## Finding the biaxial strain in the (001) plane at which HfTiPb2O6 (Pmm2) reaches a target mean nearest-neighbour distance

Using PBE in VASP, I look for the biaxial strain in the (001) plane at which HfTiPb2O6 (Pmm2) reaches a mean nearest-neighbour distance of 2.060 Å, within 0.001 Å. I can run calculations only at the following settings: 0, +0.8, +1.6 and +2.4 %.

At 0 %, the result is 2.049 Å.

My current result is too low, and stretching a crystal usually moves its atoms apart. I therefore chose +0.8 % and obtained 2.055 Å.

Fitting a straight line to the last two runs, I expect the target near +1.47 %. The run at +1.6 %, the nearest option, gives 2.060 Å.

This meets the target within the tolerance, which ends the search after three runs.